At which biaxial strain in the (0001) plane does the mean nearest-neighbour distance of SiGe (R3m) reach 2.387 Å, within 0.001 Å? We answer this with Tersoff calculations in LAMMPS 22 Jul 2025. We can run the calculation at -0.5, 0, +0.5 and +1 %, but not at any other setting.

The first run, at 0 %, gives 2.383 Å. Setting +0.5 % is tried next and gives 2.387 Å. The choice follows from the last result being too low, since stretching a crystal usually moves its atoms apart. This is within the tolerance, so the search stops here.